**Formation energy across crystals of four elements: locating a target value**

To find a crystal with a formation energy of -0.8200 eV/atom within 0.0500 eV/atom among 9 crystals of four elements, candidates are calculated one after another with r2SCAN in VASP 6.6.1. Values of the mean nearest-neighbour distance, known from earlier calculations, are given for each candidate in the table below.

| candidate | structure | mean nearest-neighbour distance (Å) |
|---|---|---|
| LaLuSc2O6 | Pm | 2.13 |
| TiTaVC3 | Imm2 | 2.14 |
| ZrHf2Ti2N5 | Imm2 | 2.20 |
| Na3YIn2S6 | C2/m | 2.71 |
| ZrHfNb2N4 | Pmm2 | 2.23 |
| GaIn3Te3Se | Immm | 2.95 |
| Sc3Al2GaN6 | Cm | 1.95 |
| Hf3Nb2C2N3 | Imm2 | 2.24 |
| HfCoIrSi2 | Cmme | 2.38 |

The choice is guided by earlier results for crystals of four elements: in these, a larger mean nearest-neighbour distance mostly comes with a higher formation energy. The first candidate is GaIn3Te3Se, with a formation energy of -0.3700 eV/atom. A value that is too high calls for a smaller mean nearest-neighbour distance, so HfCoIrSi2, whose mean nearest-neighbour distance is 2.38 Å, is calculated next, giving -0.8149 eV/atom. With this result the crystal sought is found, and no further candidates are examined.